## Setting the electron affinity of Ge (diamond) by thickness of a hydrogen-capped film with (111) faces

For Ge (diamond), the thickness of a hydrogen-capped film with (111) faces is sought that brings the electron affinity to 4.100 eV, within 0.007 eV, using PBEsol calculations in VASP 6.6.1. Calculations are available only at 6.6, 9.8, 13.1 and 16.4 Å.

A first calculation at 13.1 Å returns 4.073 eV. The value lies below the target. With one point the direction is unknown, so a second run follows at 6.6 Å, giving 3.946 eV. The last step went the wrong way. The next run, on the other side at 16.4 Å, gives 4.095 eV. This is within the tolerance, so the search ends.